The task is to find which of 12 films that contain phosphorus has an ionisation energy of 5.502 eV, within 0.030 eV. The ionisation energy is calculated for one candidate at a time, with r2SCAN in VASP. The crystal structures had been relaxed beforehand with a different method, PBEsol.

For reference, the table lists the band gap of each candidate, taken from earlier calculations.

| candidate | crystal structure | film | band gap (eV) |
|---|---|---|---|
| AlGaIn3P5(010) | Imm2 | 6.0 Å | 0.52 |
| In2AsP(11-20) | R3m | 10.6 Å | 1.20 |
| Al2PN(11-20) | P3m1 | 6.9 Å | 1.99 |
| In2PBr(100) | Pmn2_1 | 8.3 Å | 0.69 |
| Y3P3S2O10(100) | – | 10 Å, S at the surface | 3.28 |
| Al2GaAsP2(010) | Imm2 | 11.7 Å | 1.31 |
| Al3SbAsP(010) | Cm | 4.1 Å | 2.10 |
| In3SbPN(11-20) | P3m1 | 4.0 Å | 1.67 |
| Al3Ga2AsP4(010) | Cm | 7.8 Å | 1.55 |
| AlInP2(11-20) | R3m | 10.0 Å | 1.36 |
| GaInAsP(11-20) | R3m | 8.1 Å | 1.47 |
| Mg3P2(11-20) | P-3m1 | 12.4 Å | 1.43 |

Earlier results for films that contain phosphorus show that those with a larger band gap mostly have a higher ionisation energy, and we use this to guide the choice of the next candidate.

For the first candidate, GaInAsP(11-20), the calculation gives 5.345 eV.

Since the result is below the target, we turn to a crystal with a larger band gap, namely In3SbPN(11-20) (1.67 eV). It gives 5.343 eV.

Contrary to the rule of thumb, In3SbPN(11-20) takes us further from the target. The band gap evidently does not decide everything, and we go on from here. Since the result is below the target, we turn to a crystal with a larger band gap, namely Al2PN(11-20) (1.99 eV). It gives 5.502 eV.

This is the crystal we were looking for, so the search ends here after three runs.